## Screening of zinc vacancies for a target defect formation energy

To identify which of 13 zinc vacancies reaches a defect formation energy of 3.8 eV within 0.1 eV, the defect formation energy is calculated candidate by candidate with PET-OMat-S+D3(BJ) as implemented in UPET 0.3.1. Values of the outward shift of the neighbours are available from earlier calculations for all candidates and are collected in the table below.

```
candidate   crystal structure                                                                   defect  mean outward shift of neighbours (Å)
MgZnO2                   P3m1                                             Zn vacancy, cell of 35 atoms                                   0.2
Mg3ZnO4                  C2/m                                             Zn vacancy, cell of 31 atoms                                   0.1
ZnHgS2                     Cm  Zn vacancy, +0.5% biaxial strain in the (10-10) plane, cell of 31 atoms                                  -0.1
MgZn5Se3S3               P3m1                               Zn vacancy (site 4 of 5), cell of 35 atoms                                  -0.2
Mg3Zn2O5                 R-3m                                             Zn vacancy, cell of 39 atoms                                   0.1
ZnTe                   P6_3mc                               Zn vacancy (site 2 of 2), cell of 31 atoms                                  -0.2
Mg3Zn3Se5O                 R3                               Zn vacancy (site 1 of 3), cell of 23 atoms                                  -0.2
MgZnCdO3                 P3m1                                             Zn vacancy, cell of 23 atoms                                   0.2
Mg3Zn2CdO6               P3m1                               Zn vacancy (site 2 of 2), cell of 35 atoms                                   0.4
MgZn2O3                P6_3mc                               Zn vacancy (site 1 of 2), cell of 47 atoms                                   0.2
Mg2ZnCdO4                  Cm                                             Zn vacancy, cell of 31 atoms                                   0.2
ZnSe              zinc blende                                             Zn vacancy, cell of 31 atoms                                  -0.2
MgZn2CdS4                P3m1                               Zn vacancy (site 1 of 2), cell of 31 atoms                                   0.0
```

Earlier results indicate that, within zinc vacancies, the defect formation energy mostly rises with the outward shift of the neighbours: those with a larger outward shift of the neighbours have a higher defect formation energy. The search was directed on this basis. The search is begun with the Zn vacancy in ZnSe, giving 3.1 eV. This result is too low, so a crystal with a larger outward shift of the neighbours is taken next: the Zn vacancy in ZnHgS2, with an outward shift of the neighbours of -0.1 Å. It gives 3.4 eV. A straight line through the last two results places the target at an outward shift of the neighbours of about 0.0 Å. Of the remaining candidates, the Zn vacancy in MgZn2CdS4 comes nearest (0.0 Å) and gives 4.0 eV. After three runs, the search was concluded without a match. An outward shift of the neighbours between -0.1 Å and 0.0 Å is indicated for the sought crystal by the guiding rule and the data collected, but no untried candidate lies within that range. The nearest result was that of the Zn vacancy in MgZn2CdS4, 4.0 eV.